Calculations with PBEsol in VASP seek the biaxial strain in the (11-20) plane at which the density of states near the Fermi level of NbMoSiC (R3m) equals 0.840 states/eV per atom, within 0.005 states/eV per atom. Runs can be made at -3.6, -2.4, -1.2 and 0 % only.

At 0 %, the first result is 0.857 states/eV per atom.

A result that is too high at an extreme setting leaves settings on one side only. The search therefore continued with −2.4 %. This run gave 0.801 states/eV per atom.

By a linear estimate, the target lies at about −0.7 %. The run is made at −1.2 %, the nearest possible setting. It yields 0.841 states/eV per atom.

This is close enough to the target. The search took three runs in all.